This search aims to identify, among 10 films with (110) faces, one whose ionisation energy equals 5.668 eV within 0.100 eV. The ionisation energy of each candidate is computed individually with PBEsol in Quantum ESPRESSO. Earlier calculations provide the mean nearest-neighbour distance for every candidate. These values are given in the following table.

| candidate | crystal structure | film | mean nearest-neighbour distance (Å) |
|---|---|---|---|
| ZrNF(110) | half-Heusler | 7.3 Å | 2.0820 |
| ZrPtSi(110) | half-Heusler | 10.7 Å | 2.5464 |
| Cd2As2O7(110) | C2/m | 5.5 Å | 1.8068 |
| Ba2LiReO6(110) | Fm-3m | 11.4 Å | 2.0607 |
| LiVF4(110) | I4_1/a | 3.4 Å | 1.8605 |
| ZrTiO4(110) | Pmc2_1 | 3.6 Å | 1.8685 |
| CuCl(110) | zinc blende | 9.4 Å | 2.2452 |
| CaTe(110) | rock salt | 6.7 Å | 3.0935 |
| PtSnS4(110) | Imma | 5.1 Å | 2.3453 |
| NbCoPb(110) | half-Heusler | 10.6 Å | 2.4934 |

Earlier results show a trend for films with (110) faces: those with a larger mean nearest-neighbour distance mostly have a lower ionisation energy. Candidates are chosen with this in mind. Beginning with ZrNF(110), the calculation yields an ionisation energy of 5.292 eV. Since the value falls short of the target, the next candidate should have a smaller mean nearest-neighbour distance. The calculation for ZrTiO4(110), whose mean nearest-neighbour distance is 1.8685 Å, gives 7.435 eV. A straight line through the last two results puts the target at a mean nearest-neighbour distance of about 2.0445 Å. Of the remaining candidates, Ba2LiReO6(110) comes closest (2.0607 Å), and it gives 5.596 eV. With this result inside the tolerance, the search identifies this crystal as the one sought.